Among 8 crystals that contain sodium, a crystal with a transverse speed of sound of 2.60 km/s, within 0.06 km/s, is sought. Calculations with PBEsol in VASP 6.6.1 are carried out for one candidate after another.

Below, the mean atomic mass, already known for every candidate, is listed.

\begin{tabular}{lr}
\hline
candidate & mean atomic mass (u) \\
\hline
NaTiS2 (R-3m) & 33.7 \\
Na2Se (antifluorite) & 41.7 \\
NaLiSe (half-Heusler) & 36.3 \\
NaSbTeSe (P2/m) & 87.8 \\
NaNO3 (R-3c) & 17.0 \\
Na4BrCl3 (Pm-3m) & 34.8 \\
NaSrP (P4/nmm) & 47.2 \\
NaLi2LaP2 (P-3m1) & 39.6 \\
\hline
\end{tabular}

Among crystals that contain sodium, a higher mean atomic mass has mostly been found together with a lower transverse speed of sound in earlier results, and the selection was guided accordingly.

1. The first candidate is NaLi2LaP2, and its transverse speed of sound comes out as 3.57 km/s.
2. With the result too high, NaSbTeSe is taken next, as its mean atomic mass of 87.8 u is higher. It gives 1.96 km/s.
3. With the result too low, NaSrP is taken next, as its mean atomic mass of 47.2 u is lower. It gives 2.13 km/s.
4. Since the value is too low, a candidate with a lower mean atomic mass is chosen. Na2Se (41.7 u) gives 2.41 km/s.

For the mean atomic mass, the data obtained so far and the rule guiding the search place the wanted crystal between 39.6 u and 41.7 u. No untried candidate is found in this range, and the search is therefore closed without a match. Across four runs, the result nearest to 2.60 km/s was recorded for Na2Se, at 2.41 km/s.